Choice of biaxial strain in the (0001) plane for a set density of ZnTe (P6_3mc)

This entry seeks the biaxial strain in the (0001) plane at which ZnTe (P6_3mc) has a density of 5.701 g/cm³. A deviation of 0.010 g/cm³ is accepted. The runs use r2SCAN in VASP 6.6.1. Only the settings -1, 0, +1 and +2 % are available for runs.

A first calculation at 0 % yields 5.612 g/cm³. The value so far is too low. It is known that stretching a crystal usually lowers its density. The next setting is chosen on the side this points to. That setting is -1 %. It gives 5.697 g/cm³. The result matches the target of 5.701 g/cm³ within the tolerance. The search stops after two runs.